In this part I wanted to find out at which strain along [001] under uniaxial stress the mean nearest-neighbour distance of HfO2 (P4_2/nmc) reaches 2.069 Å, within 0.001 Å. To answer this I ran calculations with PBEsol in SIESTA. My calculations are limited to the settings -2, -1, 0, +1 and +2 %.

For a starting point I chose 0 %. This gave 2.065 Å. Since the result was too low and a single run did not show the direction, I ran a second calculation at −2 %, which gave 2.073 Å.

A linear estimate from the last two runs put the target at about −1.0 %. I could not use that value exactly, so I ran −1 % instead and obtained 2.069 Å. That is close enough to the target of 2.069 Å, and the search ended after three runs.